To locate the biaxial strain in the (0001) plane at which WSe2 (P6_3/mmc) attains a minimum direct gap of 1.22 eV within 0.02 eV, we performed PBE+D3(BJ) calculations in VASP at several settings. The setup permits computations at 0, +1, +2 and +3 %, and no further settings are included in the series.

We begin at 0 %, where the calculation yields 1.56 eV. With the first run placed at the outermost setting and its result above the target, every remaining candidate lies on one side. The next step is +2 %, and it gives 1.33 eV. The linear estimate from the last two runs places the target at roughly +3.0 %, so the next run is made at +3 %, the nearest setting available. It gives 1.22 eV. That is close enough to the target, so the search stops at this point, having taken three runs.